### How the pressure controls the density of YNi (Pnma)

Using PBEsol in Quantum ESPRESSO, we look for the pressure that brings the density of YNi (Pnma) to 6.3 g/cm³, within 0.1 g/cm³. What we have to work with is a fixed set of settings, namely 0, 2.5, 5 and 10 GPa.

We start at 2.5 GPa, which gives 6.5 g/cm³. What we have so far is too high. Physics helps here: pressure raises the density. Following that, the next setting is 0 GPa, and it gives 6.3 g/cm³. That result is within the tolerance, and the search ends.